The question addressed by these PET-OMat-S calculations in UPET 0.3.1 is at which biaxial strain in the (010) plane the density of ZrTi2N3 (Immm) equals 5.96 g/cm³, within a tolerance of 0.01 g/cm³. Only the settings -0.5, 0, +0.5 and +1 % were available for the runs.

The first run, at 0 %, gives 6.01 g/cm³. At this point the result is too high. It is known that stretching a crystal usually lowers its density. This points the search toward +1 %, where the value is 5.92 g/cm³. From the last two runs, a linear estimate puts the target at about +0.56 %. The closest setting available is +0.5 %, and there the result is 5.96 g/cm³. This is within the tolerance of the target, so the search ends here.